For GaIn3Se3S (P3m1), I searched for the biaxial strain in the (0001) plane that sets its maximum zone-centre phonon frequency without LO shift to 270 cm⁻¹, within 2 cm⁻¹, using PET-OMat-S+D3(BJ) in UPET. The settings available to me were limited to -4.5, -3, -1.5 and 0 %.

The first calculation, at −1.5 %, comes out at 281 cm⁻¹. That is too high, and one run does not tell me which way to go, so I tried 0 % next. It gives 269 cm⁻¹.

Since this is within the tolerance, there was no need for another run. By interpolation between the runs, 270 cm⁻¹ itself lies at about −0.12 %.